This search uses PBE in GPAW to calculate the defect formation energy of 8 strontium vacancies, one at a time, until one comes to 8.70 eV within 0.20 eV. For every candidate, earlier calculations provide the outward shift of the neighbours, listed below.

```
candidate  crystal structure                        defect  mean outward shift of neighbours (Å)
Sr2ZrSnO6               I4/m  Sr vacancy, cell of 29 atoms                                   0.1
SrS                rock salt  Sr vacancy, cell of 31 atoms                                   0.1
SrI2                    Pnma  Sr vacancy, cell of 23 atoms                                   0.0
BaSrF4                Pmn2_1  Sr vacancy, cell of 23 atoms                                   0.2
SrCaBr4                 R-3m  Sr vacancy, cell of 23 atoms                                   0.1
SrLi4               P6_3/mmc  Sr vacancy, cell of 29 atoms                                   0.0
SrGe2              CdI2 type  Sr vacancy, cell of 26 atoms                                   0.0
SrGa2H2                P-3m1  Sr vacancy, cell of 29 atoms                                   0.1
```

Previous results for strontium vacancies point to a simple pattern. Where the outward shift of the neighbours is larger, the defect formation energy is mostly higher as well, and the search follows that. The search opens with the Sr vacancy in BaSrF4, and the result is 12.64 eV. Above target. Next is the Sr vacancy in Sr2ZrSnO6, chosen for its smaller outward shift of the neighbours (0.1 Å), and it gives 8.69 eV. That matches 8.70 eV closely enough, so this crystal is the one.